A target density among crystals of four elements

One at a time, 10 crystals of four elements are calculated with PBEsol in VASP until one gives a density of 2.137 g/cm³ within 0.400 g/cm³. Below, the candidates are listed with their known mean atomic mass.

| candidate | mean atomic mass (u) |
|---|---|
| Li2Mg2CS (P4mm) | 18 |
| CrCdTeSe (R3m) | 93 |
| Ta4Fe2IrOs (R-3m) | 152 |
| SrCaTi2O6 (R3m) | 32 |
| Ga3In3AsP5 (Cm) | 65 |
| La6TiVO12 (P-62m) | 56 |
| SiSnSe2S2 (P1) | 61 |
| TaRuWMo (F-43m) | 140 |
| ZrHf2CN2 (C2) | 81 |
| Ba2SrCaO8 (Immm) | 44 |

Within crystals of four elements, previous results link a higher mean atomic mass mostly to a higher density. The next candidate is chosen with this in mind. The first candidate, La6TiVO12, gives a density of 4.726 g/cm³. Next is SrCaTi2O6, whose mean atomic mass of 32 u is lower. Its result is 4.539 g/cm³. Since the value is too high, Li2Mg2CS is tried next, having a lower mean atomic mass of 18 u. It yields 1.876 g/cm³. This identifies the crystal sought, which concludes the search.